**Search over biaxial strain in the (001) plane for a target minimum direct gap in ZrHfO4 (I4_1/a)**

This section describes a search for the biaxial strain in the (001) plane that brings the minimum direct gap of ZrHfO4 (I4_1/a) to 4.13 eV, within a tolerance of 0.03 eV. All runs used TPSS in VASP 6.6.1. Before these calculations, the structures were relaxed with a different method, r2SCAN. Only the settings 0, +1, +2 and +3 % are accessible in these calculations.

At 0 %, the first calculation yields 4.50 eV.

Because the first run was made at an extreme setting and its value came out too high, the search can move in one direction only. With +1 %, the result is 4.34 eV.

Fitting a straight line to the last two points gives an estimate of about +2.3 %. The next run is at the nearest available setting, +2 %, and gives 4.12 eV.

This is within the tolerance, so the search is complete.